The question here is at which strain along [0001] under uniaxial stress the uniaxial stress of CoNi2IrSi8 (R-3m) reaches 2.58 GPa, within 0.50 GPa. I answered it with PBEsol calculations in the unnamed code. Results can be computed for -2, -1, +1 and +2 %, but not for any other setting.

I started at −2 %. This gives −5.43 GPa.

So far the result is too low. Since more stretching needs more tensile stress, the next setting should be +1 %. The run with +1 % gives 2.35 GPa. The result matches 2.58 GPa within the tolerance. So the search stops after two runs.